Goal: a formation energy of -0.889 eV/atom, within 0.070 eV/atom, among 9 crystals that contain hafnium. The formation energy comes from PBE calculations in CP2K 2026.2, one candidate at a time.

The mean atomic mass of each candidate is already known and is listed below.

```
candidate           mean atomic mass (u)
Zr3Hf2CN4 (I4mm)                   69.87
CaHfAu8Sb4 (C2/m)                 162.95
HfAl3 (Cu3Au type)                 64.86
HfSi2Ge3 (P3m1)                    75.42
Hf5Cd (P-62m)                     167.48
Hf3CoNiSi3 (Amm2)                  92.17
RbYHf2O6 (P4/mmm)                  62.73
ZrHf2CN2 (C2)                      81.37
Hf2WMoSi8 (C222)                   71.79
```

The choice is guided by earlier results for crystals that contain hafnium. In these, crystals with a higher mean atomic mass mostly also have a higher formation energy.

1. First candidate: CaHfAu8Sb4, with a formation energy of -0.165 eV/atom.
2. Above target. The next choice is Hf3CoNiSi3, with a lower mean atomic mass of 92.17 u, giving -0.849 eV/atom.

This is the crystal that was looked for, so the search ends here.